The question is which of 12 crystals of space group P4mm has a minimum direct gap of 0.575 eV, within 0.040 eV. Candidates were calculated one after another with LDA using CP2K.

Earlier calculations have provided the mean nearest-neighbour distance for each candidate. These values are given below.

\begin{tabular}{lr}
\hline
candidate & mean nearest-neighbour distance (Å) \\
\hline
ZrPbS2F2 & 2.430 \\
ZnSn3O4 & 2.121 \\
ZrTiGe2O6 & 1.963 \\
AlSbO3 & 1.894 \\
Zn4Te3Se & 2.608 \\
ZrTiSn2O6 & 2.014 \\
PbTiO3 & 1.982 \\
GeSnO2 & 2.097 \\
ZrTiPb2O6 & 2.045 \\
CaZrI2O2 & 2.490 \\
MgCdPb2O4 & 2.154 \\
MgZrO3 & 2.007 \\
\hline
\end{tabular}

Among crystals of space group P4mm, a larger mean nearest-neighbour distance has been found in earlier results to go mostly with a smaller minimum direct gap, and the choice of candidates was guided accordingly.

The calculation for PbTiO3, taken first, gave 1.996 eV.

The target having been exceeded, Zn4Te3Se was chosen for its larger mean nearest-neighbour distance of 2.608 Å. Its calculation gave 0.592 eV.

The search was accordingly concluded, this crystal being the one that was looked for.